### Reaching a target mean nearest-neighbour distance in HfSnPb2O6 (P4/mmm) by adjusting the pressure

The question is at which pressure the mean nearest-neighbour distance of HfSnPb2O6 (P4/mmm) reaches 2.218 Å, within 0.002 Å. Calculations with PBE in GPAW are used to answer it. Calculations are available only at 0, 2.5, 5 and 10 GPa.

The initial run is made at 0 GPa and gives 2.230 Å. Because pressure usually brings the atoms closer together, the search can respond to a value that is too high in a definite way. It continues with 5 GPa. That run gives 2.208 Å.

A linear estimate from the last two results points to about 2.7 GPa. The closest setting that can be used is 2.5 GPa. It yields 2.219 Å. This meets the target of 2.218 Å within the tolerance. Three runs were needed in total.

Table 1 gathers the runs described in this section. Each row corresponds to one run, in the order performed.

| pressure (GPa) | mean nearest-neighbour distance (Å) |
|---|---|
| 0 | 2.230 |
| 5 | 2.208 |
| 2.5 | 2.219 |